Finding the biaxial strain in the (001) plane that gives Ba2LaTaO6 (C2/m) a chosen minimum optical phonon frequency

In this part I wanted to find out at which biaxial strain in the (001) plane the minimum optical phonon frequency of Ba2LaTaO6 (C2/m) reaches 85.70 cm⁻¹, within 2.00 cm⁻¹. To answer this I ran calculations with r2SCAN in the unnamed plane-wave code. I could only run the calculations at -3, -2, -1 and 0 %.

I started at −3 % and got 94.45 cm⁻¹. I began with the extreme setting, but the value it gave was too high. All remaining settings lay on one side of it. With −1 % I obtained 73.67 cm⁻¹. I drew a straight line through my last two results, which crosses the target near −2.2 %. The nearest setting available was −2 %, giving 84.34 cm⁻¹. The result is within the tolerance, which ended the search after three runs.

Here are all the runs described above, in the order in which I carried them out.

```
strain (%)  min. optical phonon at Γ (cm⁻¹)
−3                                    94.45
−1                                    73.67
−2                                    84.34
```